# Finding the biaxial strain in the (100) plane that gives KTiSeO (Pmm2) a chosen Fermi velocity

Let me now determine at which biaxial strain in the (100) plane the Fermi velocity of KTiSeO (Pmm2) equals 1.902 ×10⁵ m/s to within 0.004 ×10⁵ m/s. I calculate it with PBE, running CP2K. I should add that the structures themselves were relaxed earlier with PBEsol, not with the method used for these values. Runs are possible at -1.5, -0.75, 0, +0.75 and +1.5 %, and at no other settings.

At -1.5 % I obtain 1.831 ×10⁵ m/s. Since the first run sat at the edge of the range and fell short, I can only move in one direction. I take -0.75 % and obtain 1.858 ×10⁵ m/s.

If the value changed linearly, the target would be reached at about +0.47 %. The closest available setting is +0.75 %. It gives 1.903 ×10⁵ m/s. This is near enough to 1.902 ×10⁵ m/s, and the search is finished.